Calculations with PBE in Quantum ESPRESSO 7.5 are used to find a suitable strain along [100] under uniaxial stress for MgZn5O6 (Cm). The target is a uniaxial stress of 2.9 GPa. The tolerance is 0.3 GPa. The available settings are limited to -2.4, -1.2, +1.2 and +2.4 %.

The starting setting is −1.2 %. The calculated value there is −1.4 GPa. The value so far is too low. Since more stretching needs more tensile stress, the next setting is taken from the side this points to. That setting is +2.4 %. It gives 2.9 GPa. The target of 2.9 GPa is reached within the tolerance. The search stops after two runs.